### Band gap across crystals of space group R32 that contain oxygen: search for a target value

Which of 11 crystals of space group R32 that contain oxygen has a band gap of 4.480 eV, within 0.100 eV? The band gap is calculated with HSE06 in the unnamed plane-wave code, one candidate at a time. All crystal structures had been relaxed with r2SCAN before these calculations.

The table below lists the mean atomic mass of each candidate, which is already known.

```
candidate,mean atomic mass (u)
GaInO3,46.51
LaAl2AsO6,36.38
CdSnO3,55.82
AlInO3,37.96
LaScAl2O6,33.38
ScInO3,41.55
LaAl2RuO6,38.99
Ba6Ni5O15,52.21
LaAl2BiO6,49.78
LaYAl2O6,37.78
ScGa3O6,35.01
```

Earlier results for crystals of space group R32 that contain oxygen show that those with a higher mean atomic mass mostly have a smaller band gap. This guides the choice.

With GaInO3 as the starting point, the result is 3.371 eV. That is too low, so a crystal with a lower mean atomic mass is next: ScInO3, whose mean atomic mass is 41.55 u. It gives 4.508 eV. That matches the target of 4.480 eV, so this is the crystal the search was looking for. Total: two runs.